## Sr3CaSe4 (Pm-3m): finding the shear strain between [110] and [001] that gives the wanted band gap

Here we look for a shear strain between [110] and [001] that brings the band gap of Sr3CaSe4 (Pm-3m) to 3.09 eV. The tolerance is 0.01 eV. The runs use HSE06@PBE in GPAW 26.7.0. The structures used here come from an earlier relaxation with PBEsol. The calculations can be done at 0, +1.12, +2.25 and +3.38 %. No other settings are available.

The first run, at +2.25 %, gives 3.04 eV. The result is too low. To see which way to go, we need a second run. At +1.12 % we get 3.06 eV. Draw a straight line through the last two results. It hits the target near -0.6 %. We run at 0 %, the closest setting we have, and get 3.09 eV. That is within the tolerance, so the search stops here.